GeO2 (Pbcn): solving for the share of Ge replaced by Si that yields a given lattice parameter b

Goal of this workflow: a lattice parameter b of 5.234 Å (within 0.020 Å) for GeO2 (Pbcn), reached by adjusting the share of Ge replaced by Si. Each run is a PBEsol calculation in VASP. The settings available for a run are 0, 25, 50, 75 and 100 %, and nothing in between.

Our first setting is 100 %, which gives 5.044 Å. With the first run at the end of the range already too low, every remaining candidate lies on one side. The workflow picks 50 % and obtains 5.190 Å.

Drawing a straight line through the last two points puts the target near 35 %. We run at 25 %, the closest setting we can use, and get 5.273 Å. This search finishes without a setting inside the tolerance. The target of 5.234 Å sits between the results of the neighbouring settings 25 % and 50 %. The better of the two is 25 %, giving 5.273 Å, and a straight line between them meets the target at roughly 37 %.

The runs described above are collected below in the order they were made.

| share replaced (%) | b (Å) |
|---|---|
| 100 | 5.044 |
| 50 | 5.190 |
| 25 | 5.273 |